**Dependence of the lattice parameter c of Ba2CdTeS6 (I4/m) on pressure**

The question addressed was at what pressure the lattice parameter c of Ba2CdTeS6 (I4/m) would be 11.53 Å, with a tolerance of 0.03 Å. It was answered by a series of PBEsol calculations in GPAW. Only the settings 0, 1.5, 3 and 4.5 GPa were accessible to the calculations.

At 0 GPa, the initial calculation yielded 11.60 Å. The current value was too high, and because pressure usually shortens the lattice parameters, the search turned to the side this implied. At 1.5 GPa the result was 11.43 Å. Between the neighbouring settings 0 GPa and 1.5 GPa the value passed the target of 11.53 Å, yet both results remained outside the tolerance. Setting 0 GPa gave the closest value, 11.60 Å, and a straight line through the two results reached the target near 0.6 GPa.